Goal: a bulk modulus of 438 GPa for Ge (diamond), within 20 GPa, set by share of Ge replaced by C. All runs are PET-OMat-S calculations in UPET. Permitted settings for the runs are 0, 12.5, 50, 75 and 100 %. Intermediate values are not available.

The search begins at 75 %, with a result of 248 GPa.

Below target, direction unknown. Next run at 100 %: 424 GPa. With this result inside the tolerance, the search ends. It took two runs.